Using UPET and PET-OMat-S, the volume per atom of 11 crystals of the NiAs type is calculated candidate by candidate until one reaches 21.236 Å³ within 0.700 Å³. Already available for each candidate is its mean atomic mass, as listed here.

```
candidate  mean atomic mass (u)
RhPb                     155.06
NaSb                      72.38
BaPt                     166.21
TaCu                     122.25
CoIr                     125.58
WP                       107.41
BP                        20.89
CoP                       44.95
CrP                       41.48
AuSi                     112.53
MoP                       63.46
```

To guide the choice, we use a trend from earlier results for crystals of the NiAs type: those with a higher mean atomic mass mostly have a larger volume per atom.

Starting with WP, the calculation gives a volume per atom of 14.613 Å³. As the value falls short of the target, the next candidate should have a higher mean atomic mass. This is RhPb, at 155.06 u, which gives 21.268 Å³. Here we have found the crystal in question, and no further run is needed.